Question: which of the 15 point defects in crystals that contain nitrogen has a defect formation energy of 9.052 eV, within 0.400 eV? The defect formation energy is calculated with PBEsol in VASP, one candidate at a time.

The outward shift of the neighbours of each candidate is known from earlier calculations:

| candidate | crystal structure | defect | mean outward shift of neighbours (Å) |
|---|---|---|---|
| Si3Ge3N8 | P3 | Ge vacancy (site 1 of 2), cell of 27 atoms | 0.1 |
| ZrHfN2O | Cm | Hf vacancy (site 1 of 3), cell of 29 atoms | 0.2 |
| ScInCo6N2 | P4/mmm | Co vacancy (site 2 of 3), cell of 39 atoms | 0.0 |
| Li2SnN2 | P-3m1 | Li-on-Sn antisite, cell of 30 atoms | 0.1 |
| ZrHfCN | R3m | Zr vacancy, cell of 27 atoms | 0.1 |
| TaNb3N4 | P-6m2 | Ta-on-Nb antisite (site 2 of 2), cell of 32 atoms | 0.0 |
| Ga2CdGeN4 | I-4 | Ga vacancy (site 1 of 2), cell of 31 atoms | 0.3 |
| Zr4HfN5 | I4/m | N vacancy (next to 1 Hf and 5 Zr), cell of 29 atoms | 0.1 |
| Si5Ge7N16 | P1 | N vacancy (site 10 of 16), cell of 27 atoms | −0.1 |
| YSc4N5 | C2/m | Sc vacancy (site 1 of 2), cell of 29 atoms | 0.2 |
| Zr3Hf3CN5 | P2/m | N vacancy (site 3 of 3), cell of 23 atoms | 0.0 |
| YSc3In2N6 | Pmm2 | Sc vacancy (site 3 of 3), cell of 23 atoms | 0.2 |
| NbIn3N4 | Pm-3m | Nb-on-In antisite, cell of 32 atoms | −0.1 |
| AlGaAsN | P3m1 | As vacancy, cell of 35 atoms | −0.2 |
| Sc5InN6 | C2/m | N vacancy (next to 2 In and 4 Sc), cell of 35 atoms | 0.0 |

For point defects in crystals that contain nitrogen, earlier results indicate that outward shift of the neighbours and defect formation energy mostly rise together: a larger outward shift of the neighbours usually means a higher defect formation energy. The next candidate is picked on this basis. Run 1, the N vacancy in Zr3Hf3CN5: 3.368 eV. Below the target, so the choice moves to a larger outward shift of the neighbours. The Hf vacancy in ZrHfN2O (0.2 Å) gives 9.335 eV. This crystal is the one sought, and the search ends.